Calculations with HSE06@PBE in GPAW are carried out at several values of the thickness of a film with (010) faces until the ionisation energy of InAgS2 (Pna2_1) lies within 0.009 eV of 6.669 eV. The geometries were taken from an earlier relaxation with r2SCAN. Runs can be performed only at 4.1, 8.2, 12.3 and 16.3 Å.

At 16.3 Å, the starting point, the result is 6.548 eV. The search began at the end of the range. That first value was too low. So the remaining settings all lie on one side. Next comes 12.3 Å, which gives 6.587 eV.

The previous step moved towards the target without reaching it. Continuing to 4.1 Å yields 6.731 eV. The results at 4.1 Å and 12.3 Å lie on either side of the target. A run at the intermediate setting 8.2 Å gives 6.672 eV. The result meets the target within the tolerance, and the search stops here, after four runs.